Which strain along [001] under uniaxial stress gives TiNbO4 (P4/mmm) a density of 5.530 g/cm³, within 0.004 g/cm³? Calculations with MACE-MPA-0 in MACE settle this. The workflow accepts only -0.8, 0, +0.8 and +1.6 % as settings, so the answer has to come from this list.

The first run, at 0 %, gives 5.555 g/cm³. The current value is too high. Physics tells us that stretching a crystal usually lowers its density. On that basis we pick +1.6 % next and get 5.501 g/cm³. The linear estimate from the last two runs points to about +0.74 %, so we run the nearest setting, +0.8 %, and get 5.528 g/cm³. That is within the tolerance, so no further runs are needed.